At which biaxial strain in the (0001) plane does PtSeS (P3m1) have a Fermi velocity of 4.131 ×10⁵ m/s, within 0.010 ×10⁵ m/s? Calculations with PBE+D3(BJ) in GPAW provide the answer. We cannot choose the setting freely, because runs are possible only at 0, +0.8, +1.6 and +2.4 %.

The first run, at 0 %, gives 3.950 ×10⁵ m/s. Since the first run, made at the end of the range, gave a value that was too low, every setting that could raise it lies on the same side. We take +0.8 % next and find 4.049 ×10⁵ m/s.

A linear estimate based on the last two runs places the target at roughly +1.46 %. At +1.6 %, the closest setting we can use, the result is 4.137 ×10⁵ m/s. This is within the tolerance of the target, so the search ends here.